For Li2NbBiO6 (R-3), the aim is a mean nearest-neighbour distance of 1.956 Å, within 0.003 Å. The pressure is varied, and each setting is calculated with PBE in the unnamed plane-wave code. No settings other than 0, 2, 4, 6 and 8 GPa can be run.

Starting at 0 GPa, the calculation returns 1.987 Å. Because pressure usually brings the atoms closer together, the search can respond to a value that is too high in a definite way. It continues with 4 GPa. That run gives 1.954 Å. This meets the target of 1.956 Å within the tolerance. Two runs were needed in total.